## Tuning the band gap of ZnTe (wurtzite) by pressure

The aim is to find the pressure at which the band gap of ZnTe (wurtzite) reaches 1.27 eV, within 0.02 eV. Calculations with PBEsol in VASP 6.6.1 are used to answer this. Because the runs were restricted to 0, 2, 4 and 6 GPa, intermediate settings are not considered here.

The search begins at 6 GPa, where the result is 1.64 eV. Because the opening run at the extreme end of the range already produced a value above the target, the search could move in one direction only. At 4 GPa the result was 1.60 eV. The direction of the last step was correct, but the target was not reached. Continuing to 2 GPa gives 1.44 eV. From a straight line through the latest two points, the target is expected at about -0.1 GPa. The next run therefore uses 0 GPa, the closest available setting, and yields 1.27 eV. This lies within the tolerance, and the search ends.